Among 8 crystals of space group Cmc2_1, which one reaches an effective electron mass of 0.23 mₑ, within 0.02 mₑ? Candidates are calculated one by one with LDA in CP2K 2026.2. Earlier calculations give the band gap of every candidate, listed below.

| candidate | band gap (eV) |
|---|---|
| Mg3TeSe2 | 2.2 |
| Ag2SiTe3 | 0.5 |
| YAl2N3 | 2.1 |
| MgZn2O3 | 1.4 |
| Ti2N2O | 2.1 |
| Na2GeO3 | 3.2 |
| Ge2N2O | 3.3 |
| GaInSeS2 | 1.2 |

Going by earlier results for crystals of space group Cmc2_1, those with a larger band gap mostly have a larger effective electron mass. This guides which one to try.

First up is GaInSeS2, which gives 0.14 mₑ. That is too low, so a crystal with a larger band gap comes next: MgZn2O3, whose band gap is 1.4 eV. It gives 0.23 mₑ. It falls within the tolerance, so the crystal has been found.